Using LAMMPS 22 Jul 2025 with MEAM, we locate the biaxial strain in the (0001) plane at which Al2Ni (CdI2 type) reaches a mean nearest-neighbour distance of 2.524 Å to within 0.001 Å. The available settings are limited to 0, +0.5, +1 and +1.5 %.

The first run, at 0 %, gives 2.530 Å.

Because the first run already sits at the end of the available range and its result is too high, the search continues on the one remaining side with +0.5 %, which yields 2.527 Å.

The last two runs define a straight line that meets the target at about +1.00 %. We therefore calculate at +1 %, the nearest option, which gives 2.524 Å.

This value is within the tolerance, which ends the search.